So we have 8 crystals of three elements to pick from. Target volume per atom: 11.725 Å³, tolerance 0.500 Å³. Calculations are PET-OMAD-S in UPET, one crystal at a time.

We don't have to calculate the mean atomic mass. It's already known for every candidate:

| candidate | structure | mean atomic mass (u) |
|---|---|---|
| Sc4CuRu3 | Im-3m | 68.3 |
| GaAl3As4 | R3m | 56.3 |
| GeSiC2 | C2/m | 31.2 |
| Zr2CN | Fd-3m | 52.1 |
| CdSiAs2 | Aem2 | 72.6 |
| LaGaO3 | R-3c | 51.3 |
| CsSrBr3 | Pnma | 92.0 |
| BaGa3Pt | I4mm | 108.3 |

For crystals of three elements, a higher mean atomic mass mostly goes with a larger volume per atom. That is what earlier results show. So it guides our choice. We start with Sc4CuRu3. Its volume per atom comes out at 15.969 Å³. That's above the target. We go for a lower mean atomic mass: GaAl3As4, with 56.3 u. Result: 22.860 Å³. With GaAl3As4 we drifted away from the target. So there's more to it than the mean atomic mass. Let's continue. With the result above the target, I move to GeSiC2, whose mean atomic mass of 31.2 u is lower. The calculation gives 11.845 Å³. Good. This is the crystal we wanted.